# Searching among crystals that contain carbon for a crystal with a chosen Debye temperature

Target for this search: a Debye temperature of 426 K, within 20 K, among 12 crystals that contain carbon. Candidates are calculated in turn with PET-OMAD-S in UPET 0.3.1. From earlier calculations, volume per atom is already known for each candidate:

| candidate | volume per atom (Å³) |
|---|---|
| ZrTiC2 (P-6m2) | 11.26 |
| SiC7 (P3m1) | 6.74 |
| TiNbAlC (P3m1) | 13.94 |
| NbSnC2 (R3m) | 14.99 |
| ScNbCS (R3m) | 13.87 |
| Ta2VCN2 (Pm) | 10.70 |
| Si4Ge4SnC (R3m) | 20.09 |
| HfC (rock salt) | 12.25 |
| Ta4BC (I422) | 13.01 |
| Ta5NbC6 (C2/m) | 10.96 |
| Ti2VC3 (P-3m1) | 9.46 |
| Si2Ge3C (P3m1) | 17.94 |

Guiding the choice is a rule from earlier results for crystals that contain carbon: as volume per atom rises, Debye temperature mostly falls.

The search begins with SiC7, which gives 1678 K. Since the result is above the target, Si4Ge4SnC is chosen next for its larger volume per atom of 20.09 Å³. Its result is 349 K. Next, Si2Ge3C is chosen, since its volume per atom of 17.94 Å³ lies nearest to the 19.32 Å³ given by a straight line through the last two results. It gives 430 K. Here the result is within the tolerance around the target 426 K, so this is the crystal sought.